This search concerns TiRu2W (P4/mmm) and its density of states near the Fermi level. The target is 0.662 states/eV per atom, with a tolerance of 0.009 states/eV per atom. The setting to vary is the biaxial strain in the (001) plane, and the runs use PBE in CP2K 2026.2. The structures used here were not relaxed with the same method. Their relaxation had been done with PBEsol. The only settings that can be computed are -3, -1.5, 0, +1.5 and +3 %.

A first calculation at 0 % yields 0.713 states/eV per atom.

This is too high. With one run, the right direction is unknown. The second run uses +3 %. Its result is 0.852 states/eV per atom.

By a linear estimate, the target lies at about -1.1 %. We take the nearest available setting, -1.5 %. The result is 0.695 states/eV per atom.

A straight line through the two latest runs suggests about -2.4 %. The run is made at -3 %, the closest available setting. It gives 0.665 states/eV per atom.

The result lies within the tolerance. The search took four runs in total.